Calculations with PBE0@PBE in GPAW 26.7.0 were used to find at which biaxial strain in the (001) plane the minimum direct gap of Sr2ZrSnO6 (I4/m) came to 6.60 eV, within 0.01 eV. The geometries used here came from an earlier relaxation with r2SCAN. Only the settings 0, +0.75, +1.5 and +2.25 % were open to calculation.

At 0 %, the starting point, the result was 6.79 eV.

The value from the first run was too high, and that run had already used a setting at the limit of the range. This left settings on one side only. The run with +1.5 % gave 6.61 eV.

This met the tolerance, and the search stopped after two runs.